In this example we wanted to know at which biaxial strain in the (001) plane the density of CoGe2 (Cmce) reached 8.116 g/cm³, within 0.008 g/cm³. We answered this with PBEsol calculations in Quantum ESPRESSO 7.5. We restricted ourselves to -0.5, 0, +0.5 and +1 %, because no calculations could be carried out at any other setting.

At 0 %, the first calculation gave 8.067 g/cm³.

At this point the value was too low. We knew that stretching a crystal usually lowers its density, so we chose -0.5 % as the next setting, on the side that this pointed to. It gave 8.118 g/cm³.

Since this was close enough to the target of 8.116 g/cm³, no further runs were needed.

Between the runs, an interpolation gave about -0.480 % as the setting for exactly 8.116 g/cm³.